Candidates from a set of 11 sheets that contain selenium are calculated in turn, with PBEsol+D3(BJ) in SIESTA, until one has a minimum direct gap within 0.05 eV of 2.42 eV.

The mean nearest-neighbour distance of each candidate is known from earlier calculations and is listed below.

<table>
<tr><th>candidate</th><th>form</th><th>mean nearest-neighbour distance (Å)</th></tr>
<tr><td>GaInSe2</td><td>single layer</td><td>2.56</td></tr>
<tr><td>HgPbTeSe</td><td>single layer</td><td>2.80</td></tr>
<tr><td>SnSeS</td><td>2 layers</td><td>2.63</td></tr>
<tr><td>SnSe2</td><td>single layer</td><td>2.72</td></tr>
<tr><td>BiSbTe2Se</td><td>3 layers</td><td>2.97</td></tr>
<tr><td>Sb2As2Te5Se</td><td>single layer</td><td>2.85</td></tr>
<tr><td>GaSe</td><td>single layer</td><td>2.45</td></tr>
<tr><td>Bi2Se3</td><td>single layer</td><td>2.89</td></tr>
<tr><td>In4TeSe2S</td><td>2 layers</td><td>2.63</td></tr>
<tr><td>BiSbSe3</td><td>2 layers</td><td>2.86</td></tr>
<tr><td>Ga2In2TeSe3</td><td>single layer</td><td>2.54</td></tr>
</table>

Previous results for sheets that contain selenium relate the two properties. Those with a larger mean nearest-neighbour distance mostly have a smaller minimum direct gap, and this directs the choice.

The search starts with HgPbTeSe, which gives 0.69 eV. The result falls short of the target. The next candidate should have a smaller mean nearest-neighbour distance, and GaSe, at 2.45 Å, is chosen. It yields 2.41 eV. The target was 2.42 eV. This crystal meets it within the tolerance, so the search stops here.